Calculations with r2SCAN in VASP are used to answer one question: at which biaxial strain in the (001) plane does ZrTiSn2O6 (Amm2) reach a density of 5.779 g/cm³, within 0.008 g/cm³? The choice is restricted. Runs are possible at -1.5, -0.75, 0, +0.75 and +1.5 %, and not at values in between.

We start at 0 %. The result is 5.697 g/cm³.

Here the result is too low. Since stretching a crystal usually lowers its density, we can tell where to look rather than guess. The next run uses -1.5 %, and it yields 5.776 g/cm³. That value is near enough to the target, so we stop after two runs.